At which pressure does the density of states near the Fermi level of WBiI (P-6m2) reach 0.870 states/eV per atom, within 0.005 states/eV per atom? Calculations with LDA in FLEUR answer this. The crystal structures were relaxed beforehand with rev-vdW-DF2. Runs can be performed at 0, 1, 2 and 4 GPa and at no other setting.

A first run at 2 GPa yields 0.915 states/eV per atom. Too high, with no direction known from one run. A second run at 1 GPa gives 0.940 states/eV per atom. A linear estimate from the last two runs puts the target near 3.8 GPa. The closest setting available is 4 GPa, which gives 0.872 states/eV per atom. The result is within the tolerance, so the search stops here, after three runs.